The aim is to find the biaxial strain in its plane at which the ionisation energy of MoS2 (single layer) reaches 6.048 eV, to within 0.007 eV. The ionisation energy is calculated with HSE06@PBE in GPAW. The structures used had previously been relaxed with PBE. Calculations are available only at the following settings: 0, +1.2, +2.4 and +3.6 %.

Starting at 0 %, the result is 6.065 eV. The search proceeds to +2.4 % and obtains 5.957 eV. This follows from the first run, made at the edge of the range, having returned too high a value, which left only one side to explore.

The target is enclosed by the runs at 0 % and +2.4 %, so the search moves to +1.2 %. This gives 6.048 eV. The result agrees with the target of 6.048 eV within the tolerance, so the search stops here.